I wanted to find the pressure at which K3NaS2O8 (P-3m1) has a lattice parameter c of 7.02 Å (tolerance 0.02 Å), so I ran SIESTA with PBE at several settings. Runs are possible only at 0, 2.5, 5, 7.5 and 10 GPa.

Starting at 0 GPa, I got a value of 7.45 Å. The last result was too high, and since pressure usually shortens the lattice parameters, 2.5 GPa was the sensible next setting. That run gave 7.29 Å. A straight line through the last two runs reaches the target at about 6.7 GPa. The nearest setting I could use was 7.5 GPa, and it gave 7.08 Å. A linear estimate from the two latest runs gives about 8.9 GPa. The nearest available setting is 10 GPa, and there the result was 7.01 Å. That falls within the tolerance, so I did not need further runs. It took four runs in all.